## Strain along [100] under uniaxial stress needed for a chosen volume per atom in AlGaSbAs (Pmm2)

Target: a volume per atom of 26.53 Å³ for AlGaSbAs (Pmm2), within 0.03 Å³. I vary the strain along [100] under uniaxial stress and calculate with PBE, using GPAW 26.7.0. The available settings are -2, -1, 0, +1 and +2 %, and nothing in between.

Starting point 0 %. Result: 26.80 Å³. The value so far is too high. Since stretching a crystal usually gives it more volume, I moved to -1 %, which gave 26.65 Å³. A linear estimate gives about -1.8 %. I take -2 %, the nearest setting, and get 26.51 Å³. This is close enough to 26.53 Å³. The search ends after three runs.